Ta2NbC3 (Immm): setting mean nearest-neighbour distance by strain along [100] under uniaxial stress

Target for Ta2NbC3 (Immm): mean nearest-neighbour distance of 2.2297 Å, tolerance 0.0008 Å. The setting varied is strain along [100] under uniaxial stress. Calculations use MACE-MPA-0 in MACE. The grid of settings is fixed at -3.6, -2.4, -1.2 and 0 %, so every run has to use one of these.

The starting run, at −2.4 %, yields 2.2193 Å. Current result: too low. Because stretching a crystal usually moves its atoms apart, 0 % is the setting to try next. The run gives 2.2300 Å. Close enough to the target of 2.2297 Å. Search finished.